Search for the biaxial strain in the (001) plane that yields a target strain normal to the plane in SiGe2SnO8 (Cmm2)

For SiGe2SnO8 (Cmm2), the biaxial strain in the (001) plane yielding a strain normal to the plane of 1.2 % to within 0.1 % is sought. PBE calculations with VASP are used for this purpose. Calculations were restricted to -2, -1, +1 and +2 %.

The first run, at +1 %, gives -0.6 %. Because a crystal that is stretched in a plane usually gets thinner across it and the current value was too low, -1 % was chosen for the next run, giving 0.7 %. From a straight line through the two most recent results, the target is expected at about -1.8 %. At -2 %, the nearest available setting, 1.4 % is obtained. No setting meets the tolerance. The neighbouring settings -2 % and -1 % give results either side of the target of 1.2 %, but neither lies close enough. The nearer is -2 %, with 1.4 %, and a straight line between the two results reaches 1.2 % at about -1.7 %.